Band gap among crystals of space group R-3m

The task is to find, among 8 crystals of space group R-3m, a crystal whose band gap is 3.949 eV to within 0.100 eV. The band gap is computed with optB88-vdW in VASP, one crystal after another. Before the calculations, all structures were relaxed with a different method, r2SCAN+D3(BJ).

For each candidate we already have the mean atomic mass, which is shown here.

```
candidate   mean atomic mass (u)
SnS2                       60.94
In2Te3                    122.49
TaSe2                     112.96
La2SeCl2F2                 66.53
ZrS2                       51.78
ZrSe2                      83.06
ZrTe2                     115.47
ZrO2                       41.07
```

Earlier results for crystals of space group R-3m show that those with a higher mean atomic mass mostly have a smaller band gap. We use this to decide which candidate to try next.

For ZrS2, the first crystal we calculate, the band gap is 0.947 eV.

The result is below target, so ZrO2, with a lower mean atomic mass of 41.07 u, is next. It gives 3.970 eV.

We have found the crystal we were looking for, after two runs.